### Finding the pressure at which SiGeO4 (P2_1) reaches a target lattice parameter c

Goal: find the pressure that gives SiGeO4 (P2_1) a lattice parameter c of 5.027 Å, to within 0.010 Å. Method: CHGNet 0.3.0 in the chgnet package. The available settings are 0, 2, 4 and 8 GPa. No other values can be run.

We start at 0 GPa. The result is 5.134 Å. The value so far is too high. Since pressure usually shortens the lattice parameters, the next setting is 4 GPa. It gives 4.953 Å.

Draw a straight line through the last two points. It hits the target near 2.4 GPa. The next run is at 2 GPa and gives 5.027 Å. This is within the tolerance. The search ends after three runs.